The search looks among 14 films with (110) faces for one with an ionisation energy of 5.0 eV, within 0.2 eV. Each candidate is calculated in turn with HSE06 in the unnamed plane-wave code. The band gap of every candidate is known from earlier calculations. It is listed in the following table.

\begin{tabular}{lrrr}
\hline
candidate & crystal structure & film & band gap (eV) \\
\hline
HfCu2Se3(110) & C2/m & 3.7 Å & 2.115 \\
Cd2SeS(110) & I-42d & 6.3 Å & 2.499 \\
MgVO3(110) & Cmcm & 14.0 Å & 3.526 \\
Pb7Se2S5(110) & C2/m & 8.2 Å & 1.718 \\
HC2N3(110) & Cmc2\_1 & 11.6 Å & 4.470 \\
TiO2(110) & Pbcn & 3.5 Å & 4.939 \\
ZnBeTe2(110) & I-42d & 8.3 Å & 2.797 \\
AuSbTe(110) & C2/c & 4.2 Å & 1.099 \\
CuBSe2(110) & I-42d & 7.4 Å & 2.226 \\
Ti3Pb2O8(110) & C2/m & 16.0 Å & 3.529 \\
SrGeF6(110) & Fm-3m & 8.9 Å & 6.742 \\
Ba3ZnN2O(110) & P4/mmm & 14.4 Å & 1.257 \\
MgZnTe2(110) & I-42d & 15.5 Å & 2.887 \\
HgZnTe2(110) & I-42d & 11.1 Å & 1.690 \\
\hline
\end{tabular}

In films with (110) faces, the band gap and the ionisation energy mostly rise together, as earlier results show. Those with a larger band gap thus tend to have a higher ionisation energy. This guided the search.

The search begins with HC2N3(110), which gives 7.4 eV.

This lies above the target. A smaller band gap is needed. CuBSe2(110) has 2.226 eV and gives 5.8 eV.

A straight line through the two latest results points to a band gap near 1.104 eV. AuSbTe(110) has a band gap of 1.099 eV, the closest among those left. The result is 4.9 eV.

This crystal is therefore the one sought.